A search over strain along [1-100] under uniaxial stress for a target density of Zr3Hf2N5 (R-3m)

This section searches for the strain along [1-100] under uniaxial stress that brings the density of Zr3Hf2N5 (R-3m) to 10.01 g/cm³, within 0.01 g/cm³. All runs use PET-OMAD-S in UPET. We can only run the calculations at -2.4, -1.2, 0, +1.2 and +2.4 %.

We start at +2.4 % and obtain 9.92 g/cm³.

The current value is too low, and stretching a crystal usually lowers its density. The next setting is therefore 0 %. It returns 10.01 g/cm³.

The search stops here, with two runs in total, because this value matches 10.01 g/cm³ closely enough.